**Biaxial strain in the (0001) plane as a control parameter for the band gap of ScGa2InO6 (R3)**

This section determines which biaxial strain in the (0001) plane brings the band gap of ScGa2InO6 (R3) to 2.451 eV within 0.020 eV, using PBEsol in VASP. Calculations are available only at 0, +0.75, +1.5 and +2.25 %.

The search starts at +1.5 %, where the result is 2.572 eV. Since the result is too high and its dependence on the setting is not yet known, a second run follows at +0.75 %. It yields 2.680 eV. A straight line through the last two runs reaches the target at about +2.34 %. The nearest available setting is +2.25 %, which gives 2.454 eV. The result is close enough to 2.451 eV to lie within the tolerance, so the search stops here.